# Search over share of As replaced by P for a target band gap of AlAsO4 (I-4)

The aim is to find the share of As replaced by P at which AlAsO4 (I-4) has a band gap of 5.092 eV, within 0.070 eV. Each run is a PBEsol calculation in GPAW. The choice of setting is restricted to 0, 25, 50, 75 and 100 %.

Starting at 0 % gives 4.443 eV. Because the first run sat at the edge of the range and its value was too low, the search can only move in one direction. 25 % is next and yields 4.533 eV. The direction was right, but the step was too short. Continuing to 50 % gives 4.721 eV. From the last two runs, a linear estimate gives roughly 99 %. The closest setting that can be used is 100 %. It yields 5.767 eV. A straight line through the last two runs reaches the target at about 68 %. The nearest available setting is 75 %, which gives 5.050 eV. This is within the tolerance, and the search ends after five runs.